We want the pressure at which Co2NiRuSi8 (Cm) has a lattice parameter c of 6.676 Å, give or take 0.007 Å, and find it with optB88-vdW in VASP 6.6.1. Any answer must be taken from the settings that can actually be run, which are 0, 4, 8 and 12 GPa.

The search begins with a run at 0 GPa, giving 6.730 Å.

The value so far is too high. Since pressure usually shortens the lattice parameters, the next run moves to 8 GPa, which gives 6.634 Å.

From a straight line through the last two runs, the target should lie near 4.5 GPa. A run at 4 GPa, the nearest setting on offer, gives 6.679 Å.

This meets the target of 6.676 Å within the tolerance, so no further runs are needed.